## Share of Hg replaced by Cd as a control on the lattice parameter a of HgTe (wurtzite)

The aim is to find the share of Hg replaced by Cd at which HgTe (wurtzite) attains a lattice parameter a of 4.5698 Å, to within 0.0006 Å. Calculations with Stillinger-Weber in LAMMPS provide the answer. Runs are available at 0, 16.7, 66.7, 83.3 and 100 % and at no other settings.

The search starts at 100 %, where the result is 4.5803 Å.

With the first run at the edge of the range and its value too high, every remaining candidate lies on one side. The search turns to 66.7 % and obtains 4.5765 Å.

The last step goes the right way but not far enough, so the next run moves further, to 16.7 %, and gives 4.5699 Å.

With this result inside the tolerance, the search concludes.